This search goes through 14 crystals that contain nitrogen to find one with a density of 7.229 g/cm³ within 0.200 g/cm³. The calculations use GAM in VASP, one crystal at a time. Each candidate's mean atomic mass, which is known beforehand, is given below.

| candidate | structure | mean atomic mass (u) |
|---|---|---|
| NaPN2 | I-42d | 20.5 |
| ZrNb2CN2 | I4/mmm | 52.8 |
| TiMoN | Imma | 52.6 |
| AlGa3P2N2 | I4/mmm | 40.8 |
| Co3InN | Pm-3m | 61.1 |
| SrCa2AsN | P4/mmm | 51.3 |
| WMoN | Imma | 97.9 |
| VMoN | Imma | 53.6 |
| Al6C3N2 | R-3m | 20.5 |
| Ga2PN | P4/mmm | 46.1 |
| Y3Sc2InN6 | P-3m1 | 46.3 |
| Nb2MoCN2 | I4/mmm | 53.6 |
| Zr2CN | Pnnm | 52.1 |
| BeSiN2 | I-42d | 16.3 |

Since earlier results for crystals that contain nitrogen show that a higher mean atomic mass mostly goes with a higher density, the mean atomic mass serves as a guide in this search.

A first calculation, for NaPN2, yields 3.099 g/cm³. That is below the target, so we choose Zr2CN, whose mean atomic mass of 52.1 u is higher. It gives 6.846 g/cm³. The result lies below the target. We therefore move to a higher mean atomic mass and calculate VMoN (53.6 u), which yields 7.918 g/cm³. That is above the target, so we choose TiMoN, whose mean atomic mass of 52.6 u is lower. It gives 7.190 g/cm³. The search is complete after four runs, with this crystal as the result.